The question for Ta2Ni (I4/mcm) is at which share of Ni replaced by Pt its bulk modulus reaches 213 GPa, within 1 GPa. We are answering it with PET-OMat-S calculations in UPET 0.3.1. We can carry out the calculations at 0, 25, 50, 75 and 100 %, and at no other settings.

We started at 100 % and got 229 GPa.

A value that is too high from the very end of the range narrows things down to one side. Our next run therefore used 50 %, and it returned 221 GPa.

The value moved toward the target but fell short, so the next run is further along, at 25 %, giving 213 GPa.

At 25 % we get 213 GPa, close enough to 213 GPa, and the search ends after three runs.

The runs above are summed up in the table that follows, in the order we ran them.

| share replaced (%) | bulk modulus (GPa) |
|---|---|
| 100 | 229 |
| 50 | 221 |
| 25 | 213 |